Using SCAN in VASP, we work through 11 films with (10-10) faces, one at a time, in search of an ionisation energy of 5.430 eV within 0.070 eV. The calculations start from crystal structures relaxed with r2SCAN. Earlier calculations give the band gap of each candidate, as the following table lists.

```json
[
  {"candidate": "ZnS(10-10)", "crystal structure": "wurtzite", "film": "13.1 Å", "band gap (eV)": 2.747},
  {"candidate": "Zr2HfS6(10-10)", "crystal structure": "P-3m1", "film": "8.1 Å", "band gap (eV)": 1.562},
  {"candidate": "InN(10-10)", "crystal structure": "wurtzite", "film": "12.3 Å", "band gap (eV)": 0.311},
  {"candidate": "HfGeO4(10-10)", "crystal structure": "P6_3mc", "film": "5.2 Å", "band gap (eV)": 1.488},
  {"candidate": "NaLaTe2(10-10)", "crystal structure": "R-3m", "film": "7.9 Å", "band gap (eV)": 1.903},
  {"candidate": "CdS(10-10)", "crystal structure": "wurtzite", "film": "14.3 Å", "band gap (eV)": 1.724},
  {"candidate": "SiGe(10-10)", "crystal structure": "wurtzite", "film": "16.9 Å, H-capped", "band gap (eV)": 0.854},
  {"candidate": "Sc2InN3(10-10)", "crystal structure": "P-3m1", "film": "8.4 Å", "band gap (eV)": 0.399},
  {"candidate": "MgTe(10-10)", "crystal structure": "wurtzite", "film": "4.0 Å", "band gap (eV)": 3.457},
  {"candidate": "ZnPbSeS(10-10)", "crystal structure": "P6_3mc", "film": "10.2 Å", "band gap (eV)": 1.315},
  {"candidate": "SiC(10-10)", "crystal structure": "P6_3mc", "film": "10.7 Å, H-capped", "band gap (eV)": 2.945}
]
```

Earlier results for films with (10-10) faces show that those with a larger band gap mostly have a higher ionisation energy. This guides the choice of candidates.

1. The search starts at Sc2InN3(10-10), whose ionisation energy is 3.762 eV.
2. The value falls short of the target, so we move to ZnS(10-10), whose band gap of 2.747 eV is larger. It gives 6.237 eV.
3. A linear estimate from the last two results places the target near a band gap of 1.981 eV. The nearest remaining candidate is NaLaTe2(10-10) (1.903 eV), which yields 5.471 eV.

With this value within the tolerance, the search has found its crystal after three runs.